For TiSnPb2O6 (R3m), which biaxial strain in the (0001) plane gives a mean nearest-neighbour distance of 2.067 Å, within 0.001 Å? We answer this with calculations in UPET, using PET-OMAD-S. Calculations can be run only at the following settings: -2, -1, 0, +1 and +2 %.

Starting at 0 %, we obtain 2.074 Å. The value so far is too high. Since stretching a crystal usually moves its atoms apart, the next setting to try is -1 %, which gives 2.071 Å. Drawing a straight line through the last two results, we expect the target at about -2.3 %. The nearest setting we can use is -2 %. It gives 2.067 Å. Since this is close enough to 2.067 Å, the search ends at this point.